## Which biaxial strain in the (0001) plane gives AlGaSbAs (R3m) the required density

The task is to find the biaxial strain in the (0001) plane at which the density of AlGaSbAs (R3m) reaches 4.44 g/cm³, within 0.01 g/cm³. PBE calculations in GPAW 26.7.0 provide the answer. The available runs cover -2, -1, 0, +1 and +2 % and no settings in between.

We start at 0 % and obtain 4.51 g/cm³. The current result is too high, and stretching a crystal usually lowers its density. The search therefore tries +2 % next and obtains 4.38 g/cm³.

The straight line through the two latest runs hits the target at about +1.1 %. We take +1 %, the nearest setting, and obtain 4.44 g/cm³. That result meets the tolerance, and the search ends after three runs.

All runs described so far appear in the table below in the order they were made.

```
strain (%),density (g/cm³)
0,4.51
2,4.38
1,4.44
```